For 12 crystals of space group R3, a minimum direct gap of 4.31 eV is sought, within 0.10 eV. One candidate at a time is calculated, using G0W0@PBE in VASP. A separate method, PBEsol, was used earlier to relax the structures. The table below gives the known mean atomic mass of every candidate.

| candidate | mean atomic mass (u) |
|---|---|
| CsCdAs3O6 | 51.46 |
| YGa2InO6 | 43.92 |
| Fe3RuC4 | 39.58 |
| Al2Se3 | 58.18 |
| Mg2VBO6 | 20.64 |
| Zn2GeSnO6 | 41.81 |
| Li2ZrMoO6 | 29.70 |
| Al2Te3 | 87.35 |
| MgCdSn2O6 | 47.01 |
| LaScAl2O6 | 33.38 |
| ScGaIn2O6 | 44.03 |
| VCd2BO6 | 38.26 |

It has been found for crystals of space group R3 that, where the mean atomic mass is higher, the minimum direct gap is mostly smaller. This guides the search.

A first calculation is made for Li2ZrMoO6. It gives 4.94 eV.

The result is too high. A higher mean atomic mass is therefore sought. VCd2BO6 is chosen (38.26 u), and it gives 4.26 eV.

This crystal is accordingly the one looked for, and no further crystals are examined.